The question is at which strain along [001] under uniaxial stress the volume per atom of Ge2Sn2TeSeS2 (Pm) reaches 26.03 Å³, within 0.02 Å³. Calculations with rev-vdW-DF2 in VASP answer it. Runs are available only at the following settings: -1.6, -0.8, 0, +0.8 and +1.6 %.

At 0 % the result is 25.89 Å³.

The value so far is too low. It is known that stretching a crystal usually gives it more volume. The next setting is chosen on the side this points to. That setting is +0.8 %. It gives 26.02 Å³.

This lies within the tolerance, and the search ends.